Using TASK in GPAW, I calculate the minimum direct gap of 12 crystals of two elements one by one until one comes to 1.369 eV, within 0.060 eV. I took crystal structures that had already been relaxed with r2SCAN+D3(BJ). The mean atomic mass is known for all candidates. The table below shows it.

| candidate | structure | mean atomic mass (u) |
|---|---|---|
| P2S3 | P2_1/c | 31.63 |
| HgS | P3_221 | 116.33 |
| HgBr2 | P4_2/nmc | 120.13 |
| As2S3 | P2_1/c | 49.20 |
| SnSe2 | CdI2 type | 92.22 |
| HgTe | P3_221 | 164.09 |
| HfSe2 | CdI2 type | 112.14 |
| TeI2 | rutile | 127.13 |
| BeTe | P-3m1 | 68.31 |
| Bi2S3 | Pnnm | 102.83 |
| AuCl3 | P2_1/c | 75.83 |
| ZnTe | R-3m | 96.49 |

Among crystals of two elements, earlier results show that a higher mean atomic mass mostly comes with a smaller minimum direct gap. So I use the mean atomic mass to decide which candidate to try.

The first candidate is As2S3, and its minimum direct gap comes out as 2.867 eV. The result is above the target. I therefore choose HgBr2, with a higher mean atomic mass of 120.13 u, and get 2.497 eV. I need a lower value, so I go to a crystal with a higher mean atomic mass. For HgTe, with 164.09 u, I get 1.277 eV. This is too low, so I take a crystal with a lower mean atomic mass next: TeI2, whose mean atomic mass is 127.13 u. It gives 1.375 eV. That fits 1.369 eV within the tolerance, and the search ends after four runs.